HfTi3O8 (Cmmm): finding the share of O replaced by S that gives a chosen formation energy

Which share of O replaced by S brings the formation energy of HfTi3O8 (Cmmm) to −3.14 eV/atom, within 0.09 eV/atom? Calculations with SevenNet-l3i5, carried out in SevenNet, settle this. Only the settings 0, 25, 50, 87.5 and 100 % can be computed.

Starting at 50 %, we obtain −1.99 eV/atom. The first result is too high. A second run at 87.5 % is needed to see the trend, and it gives −1.43 eV/atom.

The value moved away from the target. We therefore turn to 25 %, on the other side, which yields −2.48 eV/atom. The last step went the right way but not far enough. The next run, further on at 0 %, gives −3.13 eV/atom. The tolerance is satisfied. The search therefore ends.